Search among crystals of three elements for a given elastic constant C11

Among 8 crystals of three elements, the search looks for an elastic constant C11 of 88.92 GPa, within 20.00 GPa. Each candidate is calculated in turn with PET-OMAD-S in UPET.

Candidates and their volume per atom, known from earlier calculations:

| candidate | structure | volume per atom (Å³) |
|---|---|---|
| Na5ICl4 | P4/mmm | 25.11 |
| HfTaC2 | P-6m2 | 11.50 |
| W3MoN4 | P-6m2 | 10.05 |
| CuAgSe | P4/nmm | 16.82 |
| MgZnAg6 | P4/mmm | 16.39 |
| InAg6Sn | P4/mmm | 18.00 |
| Ti2Nb3Si3 | P6_3/mcm | 15.36 |
| ZrMo3N4 | P-3m1 | 10.28 |

The choice is guided by earlier results for crystals of three elements: where the volume per atom is larger, the elastic constant C11 is mostly lower. For HfTaC2, the first candidate, the result is 482.52 GPa. Too high, so next is Na5ICl4, with its larger volume per atom (25.11 Å³). It comes out at 30.38 GPa. To bring the value up, InAg6Sn follows, whose volume per atom of 18.00 Å³ is smaller. Result: 120.10 GPa. Outcome: no match. The results and the search rule set a window for volume per atom from 18.00 Å³ to 25.11 Å³. No untried candidate lies in the window. The closest result was 120.10 GPa, for InAg6Sn.